The aim is to find, among 10 crystals of space group R32, one with a formation energy of -1.6735 eV/atom to within 0.1000 eV/atom. Each candidate is calculated in turn with PBEsol in VASP.

Below is the volume per atom of each candidate, as obtained in earlier calculations.

```
candidate   volume per atom (Å³)
Mg3Zn3SeO5                 13.05
Ti3W5                      15.86
NbAg2AsO6                  13.75
ScFeO3                     10.69
KBe2BBr2O3                 17.74
LaSc3B4O12                 11.05
KLiNb2O6                   11.90
NaLiNb2O6                  11.23
YInO3                      13.61
Co2Ru3Mo3                  13.37
```

Earlier results for crystals of space group R32 show that those with a larger volume per atom mostly have a higher formation energy. This guides the choice of candidates. The first candidate is Ti3W5, and its formation energy comes out as 0.0548 eV/atom. Too high. The next choice is Mg3Zn3SeO5, whose volume per atom of 13.05 Å³ is smaller, and its result is -1.7305 eV/atom. With this, the crystal that was looked for is found.